Sought: the thickness of a film with (110) faces that gives LiBO2 (I-42d) a minimum direct gap of 5.90 eV ± 0.02 eV. Method: PBEsol+D3. Program: GPAW 26.7.0. The crystal structures were relaxed beforehand with PBE. Calculations are available only at 4.5, 6, 7.4 and 8.9 Å.

The search begins at 7.4 Å with a result of 6.00 eV. Above target, direction unknown. A second run at 4.5 Å gives 5.68 eV.

Since the results at 4.5 Å and 7.4 Å bracket the target, 6 Å is tried next and gives 5.91 eV. The deviation from the target 5.90 eV is within the tolerance, so the search stops here.